**Biaxial strain in the (100) plane as a control parameter for the mean nearest-neighbour distance of Al3Ga4As7 (Cm)**

For Al3Ga4As7 (Cm), we look for the biaxial strain in the (100) plane that gives a mean nearest-neighbour distance of 2.418 Å, accepting a deviation of 0.002 Å. The runs are done with tblite at the GFN1-xTB level. Keep in mind that calculations are possible at -2.4, -1.2, 0, +1.2 and +2.4 % and at no other settings.

Run 1 is made at 0 %. Result: 2.444 Å. Known from physics: stretching a crystal usually moves its atoms apart. With the current value too high, the search moves to −2.4 % and obtains 2.418 Å. This lies within the tolerance around the target of 2.418 Å, so the search ends after two runs.